A crystal with a density of 2.96 g/cm³ (tolerance 0.20 g/cm³) is sought among 11 crystals that contain sulfur. Each candidate is calculated in turn, using PBE in the unnamed code.

Known mean atomic masses of the candidates:

| candidate | structure | mean atomic mass (u) |
|---|---|---|
| Mg5NiS6 | P-31m | 31 |
| Be6S | I4/mmm | 12 |
| ScS4 | P4/mcc | 35 |
| AgS | zinc blende | 70 |
| TlBiS2 | R-3m | 119 |
| BeS | P4_2/ncm | 21 |
| MgS | P4_2/mnm | 28 |
| CsCuS2 | C2/c | 65 |
| TlRuS3 | P6_3/mmc | 80 |
| Ga2S | P6/mmm | 57 |
| BaS | NiAs type | 85 |

Among crystals that contain sulfur, earlier results indicate that a higher mean atomic mass mostly goes with a higher density. The choice of candidates was guided by this.

1. Starting with Be6S, a density of 2.09 g/cm³ is obtained.
2. To raise the value, MgS is calculated (mean atomic mass 28 u, higher): 1.94 g/cm³.
3. The result for MgS moved away from the target, against the rule of thumb. The mean atomic mass is therefore not all that counts. The search is continued. To raise the value, Ga2S is calculated (mean atomic mass 57 u, higher): 5.09 g/cm³.
4. From a straight line through the latest two points, a mean atomic mass of about 37 u is expected. ScS4 (35 u) is calculated next: 2.82 g/cm³.

The crystal sought is therefore this one. No further candidates were examined.